### The biaxial strain in the (001) plane at which Li4NbO4 (I4/m) reaches a given mean nearest-neighbour distance

The question here is what biaxial strain in the (001) plane brings the mean nearest-neighbour distance of Li4NbO4 (I4/m) to 1.9425 Å, within 0.0010 Å. Runs with PBEsol in VASP are used to find it. The data set contains runs for 0, +1, +2 and +3 %, and for no other settings.

Starting at 0 %, the calculation gives 1.9237 Å. So far the value is too low. It is known that stretching a crystal usually moves its atoms apart. This points to +1 % as the next setting, and the run there gives 1.9324 Å.

From a straight line through the last two points, the target lies at about +2.2 %. The run at +2 %, which is closest to that, gives 1.9421 Å. At +2 %, the value of 1.9421 Å is close enough to 1.9425 Å, and the search stops there after three runs.